This section determines, by calculation with PET-OMAD-S in UPET, the biaxial strain in the (001) plane that gives SiO2 (C2) a volume per atom of 16.60 Å³ to within 0.06 Å³. At settings other than -4.5, -3, -1.5 and 0 %, no runs could be done.

A first run is made at 0 %. It gives 17.26 Å³.

It is known that stretching a crystal usually gives it more volume. With the current value too high, the search therefore moves to −1.5 %, where the result is 16.97 Å³.

A straight line through the last two runs reaches the target at about −3.4 %. The nearest available setting is −3 %, which gives 16.60 Å³.

Since this value satisfies the tolerance, the search terminates after three runs.